We search for the strain along [001] under uniaxial stress that brings the mean nearest-neighbour distance of Ga2AsP (Cm) to 2.397 Å, with a tolerance of 0.001 Å. Each run uses PET-OMat-S in UPET. Only the settings -2, -1, 0, +1 and +2 % are available for runs.

The first run, at 0 %, gives 2.410 Å.

So far the result is too high. We know that stretching a crystal usually moves its atoms apart. This points to -2 % as the next setting, which gives 2.398 Å. The value is close enough to the target, so the search ends after two runs.